Which of 8 crystals of two elements has a minimum direct gap of 1.80 eV, within 0.07 eV? The minimum direct gap is calculated with RPBE in GPAW, one candidate at a time. Known volume per atom of the candidates, from earlier calculations:

```
candidate	structure	volume per atom (Å³)
GaP	R-3m	22.00
SnO2	Pa-3	11.68
AlAs	Pa-3	22.14
Si3Ge	P3m1	21.68
AlH3	Pnnm	10.00
GaP	Pa-3	20.04
ZnS	wurtzite	20.92
Si7Sn	Amm2	22.62
```

Among crystals of two elements, a larger volume per atom has mostly gone with a smaller minimum direct gap in earlier results. The choice of the next candidate relies on this, within crystals of two elements only.

The first candidate is Si3Ge, with a minimum direct gap of 0.48 eV.

Too low: the search moves to a smaller volume per atom, choosing SnO2 (11.68 Å³). The result is 0.62 eV.

The next candidate, AlH3, has a smaller volume per atom of 10.00 Å³ and gives 3.47 eV.

Search ended without a match. The results so far and the search rule place the wanted crystal at a volume per atom between 10.00 Å³ and 11.68 Å³, but none of the untried candidates falls in that range. The closest result was that of SnO2, at 0.62 eV.